## Identification of a crystal with a specified maximum zone-centre phonon frequency without LO shift among crystals that contain titanium

The task was to find which of 13 crystals that contain titanium has a maximum zone-centre phonon frequency without LO shift of 209.1 cm⁻¹, within 20.0 cm⁻¹. The maximum zone-centre phonon frequency without LO shift was calculated for one candidate at a time with MACE-MPA-0 in MACE. The volume per atom of each candidate was already known from earlier calculations and is listed below.

```
candidate,structure,volume per atom (Å³)
HfTiPb2O6,Pmm2,13.973
Ba2SrTi3O9,Cmmm,12.824
Ti2AlGa3O9,P-3m1,12.352
TiCu,P3m1,14.641
Ti5Si3Ge2,P2/m,14.818
Ti2WGe6,C222,15.777
ZrHfTiSe6,P3m1,21.370
ZrTi2Pb3O9,Cmmm,13.426
Ba2LaTi3O8,P4/mmm,13.669
Zr3Ti3WN7,Cm,10.886
Ti3AlN4,C2/m,9.375
La2TiFeSe6,Fm-3m,22.972
TiNi,CsCl type,13.725
```

The candidates were ordered using a trend found in earlier results for crystals that contain titanium: those with a larger volume per atom mostly had a lower maximum zone-centre phonon frequency without LO shift.

Ba2SrTi3O9 was calculated first. Its maximum zone-centre phonon frequency without LO shift came out at 732.7 cm⁻¹.

Since the value exceeded the target, ZrHfTiSe6 was chosen for its larger volume per atom of 21.370 Å³. The result was 222.4 cm⁻¹.

This crystal satisfied the criterion, and the search was closed.